For Al2O3 (R-3c), the share of Al replaced by Ga is sought at which the Young's modulus equals 318 GPa to within 7 GPa. The runs were made in VASP 6.6.1 with r2SCAN. Only the settings 0, 25, 50, 75 and 100 % are available for the runs.

A first run was made at 0 %, giving 415 GPa. Since the first run, at an extreme setting, gave a value that was too high, the settings on one side only are left. The next run is made with 50 %, giving 340 GPa.

The linear estimate based on the last two runs is about 65 %. Since 75 % is the nearest available setting, it was chosen, giving 304 GPa. With 75 %, the closest result of 304 GPa is obtained, but it is not within the tolerance. The target of 318 GPa is enclosed by the results for the neighbouring settings 50 % and 75 %. If a straight line is drawn between these two results, the target is reached at about 65 %.